Our question concerns HfCoSi (half-Heusler): which pressure yields a density of states near the Fermi level of 1.761 states/eV per atom within 0.009 states/eV per atom? We proceed by running PBE calculations in CP2K. Calculations are available only at 0, 3, 6 and 12 GPa, so the answer has to be one of these settings.

The first run, at 0 GPa, gives 1.576 states/eV per atom. The first run used a setting at the end of the available range, and its result was too low. Only settings on one side therefore remain, and the next to try is 6 GPa, which gives 1.663 states/eV per atom. From a straight line through the two latest points, the target should lie at roughly 12.8 GPa. A run at 12 GPa, the nearest setting to this, yields 1.756 states/eV per atom. Since this is within the tolerance of the target value, the search is complete after three runs.